Finding the share of Ge replaced by Si that gives Mg2Ge (antifluorite) a target mean nearest-neighbour distance

At what share of Ge replaced by Si does Mg2Ge (antifluorite) reach a mean nearest-neighbour distance of 2.7539 Å, to within 0.0007 Å? Calculations with PBEsol in VASP can settle this. The settings available are 0, 25, 50, 75 and 100 %. No other values can be run.

Starting at 75 %, the run gives 2.7403 Å. Too low, but a single run doesn't show the trend. A second run at 25 % gives 2.7459 Å.

That step went the right way but not far enough, so the next run is further on, at 0 %. It gives 2.7534 Å. That meets the target within the tolerance, and the search ends here.

The table below lists every run from above in the order it was carried out.

| share replaced (%) | mean nearest-neighbour distance (Å) |
|---|---|
| 75 | 2.7403 |
| 25 | 2.7459 |
| 0 | 2.7534 |